**Target mean nearest-neighbour distance for InAs (rock salt): search over share of In replaced by Ga**

The search looks for the share of In replaced by Ga that brings the mean nearest-neighbour distance of InAs (rock salt) to 2.7318 Å within 0.0100 Å, using MS-B86bl calculations in VASP 6.6.1. Each run must use one of the following settings: 0, 25, 50, 75 and 100 %.

Run 1 at 50 %: 2.7632 Å. The result lies above the target, and a single run gives no direction. The run at 0 % gives 2.8470 Å. From a straight line through the last two results, the target lies near 69 %. At 75 %, the closest available setting, the result is 2.7285 Å. The target is met at 75 %, with 2.7285 Å.